### Finding the share of C replaced by Ge that gives SiC (wurtzite) the wanted volume per atom

I searched for the share of C replaced by Ge that gave SiC (wurtzite) a volume per atom of 11.70 Å³ within 0.60 Å³, calculating each setting with r2SCAN in VASP. The calculations could only be run at 0, 33.3, 66.7, 83.3 and 100 %.

The first run, at 0 %, gave 10.33 Å³. The result from the first run, made at an end setting, was too low. Because no setting existed past that end, the search could only continue in one direction, and 33.3 % gave 13.19 Å³. The search ended without a match. 11.70 Å³ lay between the results for the neighbouring settings 0 % and 33.3 %, yet both missed it by more than the tolerance. I reported 0 %, which gave 10.33 Å³, as the closest. Linear interpolation between the two put the target at roughly 16 %.